### Reaching a chosen density in ZnO (zinc blende) by adjusting biaxial strain in the (001) plane

Our aim is to tune the biaxial strain in the (001) plane until the density of ZnO (zinc blende) equals 5.766 g/cm³ within 0.005 g/cm³, with every step computed using PBEsol in Quantum ESPRESSO. Runs can be made at -2, -1, 0, +1 and +2 %, but not at values in between or beyond these.

At +2 %, the initial run gives a value of 5.697 g/cm³. The result up to this point is too low. It is known that stretching a crystal usually lowers its density, so the setting has to be shifted accordingly, and with 0 % the calculation gives 5.736 g/cm³. From the last two points, a straight line hits the target at about -1.5 %. Running at -2 %, as close as the settings allow, yields 5.796 g/cm³. A straight line through the last two runs reaches the target at about -1.0 %. The nearest available setting is -1 %, and there the result is 5.763 g/cm³. With this result inside the tolerance, the search stops, having taken four runs in total.